This search covers 9 aluminium-doped crystals that contain sulfur. The goal is a change in volume per atom of 1.592 % within 0.100 %, and we calculate candidates one at a time using PBE in Quantum ESPRESSO 7.5. From earlier calculations, the distance to the site's neighbours is already known for every candidate:

| candidate | crystal structure | defect | mean distance to neighbours (Å) |
|---|---|---|---|
| Zn2HgS3 | P6_3mc | Al-doped, cell of 36 atoms | 2.286 |
| InCo3SnS2 | R-3m | Al-doped, cell of 28 atoms | 2.573 |
| Cd2HgSeS2 | P3m1 | Al-doped, cell of 24 atoms | 2.336 |
| Zn6SeS5 | P3m1 | Al-doped, cell of 36 atoms | 2.315 |
| Zn3CdS4 | P-43m | Al-doped, cell of 32 atoms | 2.311 |
| ZnHgTeS | Pmm2 | Al-doped, cell of 32 atoms | 2.493 |
| GeSnTeS | R3m | Al-doped, cell of 28 atoms | 2.375 |
| Zn3Cd3TeS5 | P3m1 | Al-doped, cell of 36 atoms | 2.348 |
| SnS2 | Fd-3m | Al-doped, cell of 24 atoms | 2.464 |

Past results for aluminium-doped crystals that contain sulfur point the way: a larger distance to the site's neighbours has mostly come with a smaller change in volume per atom, and the choice follows from that.

First up is Al-doped Zn3Cd3TeS5, with a change in volume per atom of 1.104 %.

Below the target. Al-doped Zn6SeS5 has a smaller distance to the site's neighbours, 2.315 Å, and gives 1.512 %.

This is the crystal we were looking for, so the search stops here.